The task is to find a crystal with a volume per atom of 33.92 Å³, within 0.90 Å³, among 12 crystals of space group Cm. The volume per atom of each candidate is computed separately with r2SCAN in VASP.

The mean atomic mass is already known for each candidate:

```
candidate	mean atomic mass (u)
La3LuO6	69
AlGa2In3P6	58
InAlSb2	96
InAlN2	42
Ge3Sb2Te3S3	85
NbW4MoC6	83
Ga2SbP	73
AlBiO3	57
Zn3CuO4	40
Cs4TeSe5	105
Ga5Sb4As	91
TiVW2O8	50
```

Among crystals of space group Cm, a higher mean atomic mass mostly goes with a larger volume per atom, according to earlier results. The search uses this rule.

1. For AlBiO3, the first candidate, the calculation gives 11.89 Å³.
2. This is too low, so a crystal with a higher mean atomic mass is tried next: Cs4TeSe5, whose mean atomic mass is 105 u. It gives 39.85 Å³.
3. A straight line through the last two results puts the target at a mean atomic mass of about 95 u. Of the remaining candidates, InAlSb2 comes nearest (96 u). It gives 25.57 Å³.

The search stops here after three runs. The rule and the data collected up to this point place the mean atomic mass of the wanted crystal between 96 u and 105 u, and none of the remaining candidates falls in that range. Of all results, Cs4TeSe5's value of 39.85 Å³ came closest.